## Choice of number of layers for a required minimum direct gap in AlAgCl4 (C2/m)

We need the number of layers that brings the minimum direct gap of AlAgCl4 (C2/m) to 3.36 eV, within 0.01 eV. Runs are made with PBE+D3(BJ) in Quantum ESPRESSO. The calculations cover 1, 2, 3 and 4 layers. No other settings are available.

At 2 layers, the first calculation gives 3.22 eV.

Too low. The direction is not yet known. A probe at 1 layer gives 3.35 eV.

This is within the tolerance. The search ends after two runs.